Searching films with (110) faces for a target ionisation energy

Among 12 films with (110) faces, we look for an ionisation energy of 5.687 eV, within 0.100 eV. One candidate at a time, PBE calculations in CP2K give the ionisation energy. The table below lists the mean nearest-neighbour distance of each candidate from earlier calculations.

```
candidate,crystal structure,film,mean nearest-neighbour distance (Å)
LiCl(110),–,"7 Å, Li at the surface",2.375
GePb(110),zinc blende,4.6 Å,2.788
InSb(110),zinc blende,4.7 Å,2.837
CaO(110),rock salt,3.4 Å,2.173
BP(110),zinc blende,9.6 Å,1.932
Cs2PtBr4F2(110),–,"8 Å, F at the surface",2.530
Ge6As2N4O3(110),–,"9 Å, As at the surface",1.882
AgCl(110),rock salt,11.9 Å,2.719
AgInTe2(110),I-42d,9.3 Å,2.793
PbS(110),rock salt,8.5 Å,2.776
SiGeO4(110),I4_1md,8.6 Å,1.781
Cd2As2O7(110),C2/m,16.7 Å,1.823
```

For films with (110) faces, earlier results link a larger mean nearest-neighbour distance to a lower ionisation energy in most cases, and we pick candidates accordingly.

First comes AgInTe2(110), with a result of 5.178 eV.

The value falls short, and Cs2PtBr4F2(110) (mean nearest-neighbour distance 2.530 Å, which is smaller) comes next, giving 5.806 eV.

Too high, so we pick AgCl(110), with a larger mean nearest-neighbour distance of 2.719 Å, and get 5.752 eV.

The search therefore ends with this crystal as the one we are looking for.